## Adjusting the pressure to reach a set lattice parameter c in SiGe2Pb (P3m1)

To establish the pressure that gives SiGe2Pb (P3m1) a lattice parameter c of 6.962 Å (tolerance 0.010 Å), a series of PBE calculations was performed with GPAW 26.7.0. Runs are available at 0, 1.5, 3, 4.5 and 6 GPa and at no other settings.

At 4.5 GPa, the initial run gave a value of 6.915 Å. It is known that pressure usually shortens the lattice parameters. With the current value too low, the search moved to 1.5 GPa, where the result was 7.013 Å. The last two results, joined by a straight line, point to about 3.1 GPa. A calculation at the nearest available setting, 3 GPa, gave 6.960 Å. With this value inside the tolerance, the search was concluded.